### Finding the biaxial strain in the (001) plane that gives LaCd2Ru2B (P4/mmm) a chosen density

For LaCd2Ru2B (P4/mmm), what biaxial strain in the (001) plane gives a density of 8.90 g/cm³ within 0.02 g/cm³? Calculations with PBEsol, done in the unnamed code, will tell us. Runs were not possible at arbitrary settings. We could use 0, +1.5, +3 and +4.5 % and no others.

We begin at +1.5 % and obtain 8.77 g/cm³. The result so far is too low. Since stretching a crystal usually lowers its density, the next setting should lie on the side that corrects this, so we ran 0 %, which gave 8.91 g/cm³. This meets the target within the tolerance, and the search stops here. All together, two runs were made.